The question addressed here is which of 13 crystals that contain zinc reaches a maximum zone-centre phonon frequency without LO shift of 338.82 cm⁻¹, with a tolerance of 20.00 cm⁻¹. It is answered by calculating the maximum zone-centre phonon frequency without LO shift with PBEsol in VASP, candidate by candidate. The following table lists the candidates together with their mean atomic mass, which is already known.

```
candidate      structure  mean atomic mass (u)
Mg3Zn2CdSe3S3       P31m                  54.1
ZrZn           CsCl type                  78.3
Mg4ZnO5           I4/mmm                  24.3
ZnCdHgTe3           Imm2                 126.9
K4ZnP2              R-3m                  40.5
HgZnTe2            P-4m2                 130.3
Zn3CdO4             P3m1                  46.6
ZnS            NiAs type                  48.7
ZnSiBi2O6             R3                  60.7
Zn2BeSe2S           Imm2                  55.0
Zn2SeS            P6_3mc                  60.4
ZnF2              P6_222                  34.5
ZnTe              P6_222                  96.5
```

Previous results for crystals that contain zinc suggest that the maximum zone-centre phonon frequency without LO shift is mostly lower when the mean atomic mass is higher, and the candidates are chosen accordingly.

The initial calculation, for K4ZnP2, returns 412.39 cm⁻¹. With the value too high, Mg3Zn2CdSe3S3 is chosen next for its higher mean atomic mass of 54.1 u. The calculation returns 342.47 cm⁻¹. This lies within the tolerance around the target of 338.82 cm⁻¹, so this crystal is the one sought. The search required two runs.